The question was which of 12 crystals that contain aluminium had a maximum zone-centre phonon frequency without LO shift of 368.3 cm⁻¹, within 10.0 cm⁻¹. I calculated the maximum zone-centre phonon frequency without LO shift for one candidate at a time with r2SCAN+D3(BJ)-ATM in the unnamed plane-wave code.

I started from the bulk modulus values that earlier calculations had produced for the candidates:

| candidate | structure | bulk modulus (GPa) |
|---|---|---|
| Al2PN | R3m | 124.52 |
| La2YAl3O9 | P-3m1 | 218.34 |
| Al3AsP2 | Imm2 | 87.59 |
| AlAs | wurtzite | 77.86 |
| Al2SbAs | P3m1 | 65.46 |
| TiAl2Ag | P4/mmm | 120.59 |
| Al3AsP2 | P3m1 | 87.47 |
| Ba2AlSbO6 | P4/mmm | 159.53 |
| Ba2NbAlO6 | P4/mmm | 173.33 |
| Al3Sb2As | P3m1 | 62.26 |
| Al2InSbP2 | P3m1 | 70.51 |
| AlP | wurtzite | 92.54 |

In earlier results for crystals that contain aluminium, the maximum zone-centre phonon frequency without LO shift was mostly higher when the bulk modulus was higher, which I used to pick the next candidate.

The search began with Al2SbAs, for which I got 380.4 cm⁻¹. Since the value was too high, I went for Al3Sb2As, with a lower bulk modulus of 62.26 GPa. It came out at 367.3 cm⁻¹. That was within the tolerance of the target, so this crystal was the one I was looking for.